This entry determines the pressure at which AlCuIr (C2/m) attains a lattice parameter b of 4.165 Å, within a tolerance of 0.002 Å. The calculations use r2SCAN and were run in VASP. It should be understood that results can be obtained solely at 0, 2, 4 and 8 GPa.

At 0 GPa, the starting point, the result is 4.214 Å. The next run uses 4 GPa and gives 4.189 Å. This setting was chosen because the value so far was too high, and pressure usually shortens the lattice parameters. Drawing a straight line through the two most recent results, one expects the target at roughly 7.8 GPa. At 8 GPa, the nearest setting to this, the value is 4.165 Å. It agrees with the target of 4.165 Å within the tolerance, which concludes the search.

The runs described above are listed below in the order in which they were carried out.

| pressure (GPa) | b (Å) |
|---|---|
| 0 | 4.214 |
| 4 | 4.189 |
| 8 | 4.165 |